The question was which of 13 crystals of two elements had a minimum direct gap of 1.06 eV, within 0.10 eV. We calculated the minimum direct gap one candidate at a time, with PBE+D3(BJ) in CP2K 2026.2. The geometries came from an earlier relaxation with PBE.

The mean atomic mass did not need calculating. It was known for all candidates, as follows.

```
candidate    structure  mean atomic mass (u)
AlSb          wurtzite                 74.37
SrS          rock salt                 59.84
La2O3             Pbcn                 65.16
AlH3              Cmcm                  7.50
SnC           wurtzite                 65.36
BAs        zinc blende                 42.87
ZnSe            P6_3mc                 72.18
ZnS        zinc blende                 48.72
La2O3             Ia-3                 65.16
ZnS          NiAs type                 48.72
SiO2            P6_222                 20.03
Si3N4             P31c                 20.04
La2O3             R-3c                 65.16
```

We relied on a trend seen in crystals of two elements. Where the mean atomic mass was higher, the minimum direct gap was mostly smaller. The next candidate was picked on that basis.

The first candidate was La2O3 (R-3c). Its minimum direct gap came out as 4.11 eV. Above the target. A crystal with a higher mean atomic mass was needed. We took AlSb (74.37 u), which gave 0.94 eV. From the last two results, a straight line pointed to a mean atomic mass near 74.02 u. We took ZnSe, whose mean atomic mass was 72.18 u. It gave 1.12 eV. The crystal matched the target. We stopped here.